This part searches for a value of the thickness of a film with (010) faces that brings the surface energy of Al3Ni (C2/m) to 1.345 J/m². Results within 0.007 J/m² count as a match. The method is PBEsol, and the program is VASP. We were limited to runs at 4.2, 5.6, 6.9 and 8.3 Å.

A first run is made at 5.6 Å. It gives 1.401 J/m². The result is above the target. With only one run, the direction is not yet known. A second run at 4.2 Å gives 1.450 J/m². The last change took the value further from the target. The next setting, 6.9 Å, lies in the opposite direction. It gives 1.350 J/m². This is within the tolerance. The search is complete.